**Finding the biaxial strain in the (001) plane that gives Al2InN3 (Cmc2_1) a desired minimum direct gap**

Calculations with PBE in the unnamed code are used to determine the biaxial strain in the (001) plane at which Al2InN3 (Cmc2_1) reaches a minimum direct gap of 2.203 eV, allowing a deviation of 0.020 eV. Calculations are available only at -1.5, 0, +1.5 and +3 %, so the answer can be given only in terms of these settings.

The search begins at 0 %, where the calculation yields 2.160 eV.

The result falls short of the target, and because one run gives no indication of direction, a second run at -1.5 % is needed. It returns 2.268 eV.

Since the target of 2.203 eV falls between the results at -1.5 % and 0 %, two adjacent settings, and neither is within the tolerance, the search concludes without a match. The nearer of the two is 0 %, which gave 2.160 eV, and a linear interpolation suggests that the target would be reached near -0.6 %.